This memo reports a search for the pressure at which ScTaNb2Mn2 (Imm2) has a lattice parameter c of 6.804 Å, to within 0.008 Å. All runs use PBEsol in VASP. Only the following settings can be checked: 0, 5, 10 and 15 GPa.

At 0 GPa, the starting point, the result is 6.913 Å. So far the value is too high, and pressure usually shortens the lattice parameters. On that basis 5 GPa is next. Outcome: 6.859 Å. A straight line through the last two runs reaches the target at about 10.1 GPa. The nearest available setting is 10 GPa, which gives 6.808 Å. That is within tolerance of the target, so the search stops here.